Goal: find the biaxial strain in the (001) plane at which the Fermi velocity of Co2NiCu (Pmm2) reaches 2.66 ×10⁵ m/s, within 0.01 ×10⁵ m/s. Calculations with PBE in FLEUR answer this. These calculations use structures previously relaxed with PBEsol. Possible settings: -3.6, -2.4, -1.2 and 0 % only.

The first run, at 0 %, gives 2.69 ×10⁵ m/s. First run at an end of the range: too high. Remaining settings all lie on one side, and −2.4 % is next, with 2.63 ×10⁵ m/s.

The last two runs give a linear estimate of about −1.2 %. Nearest available: −1.2 %, with 2.66 ×10⁵ m/s. Close enough to 2.66 ×10⁵ m/s, and the search stops here.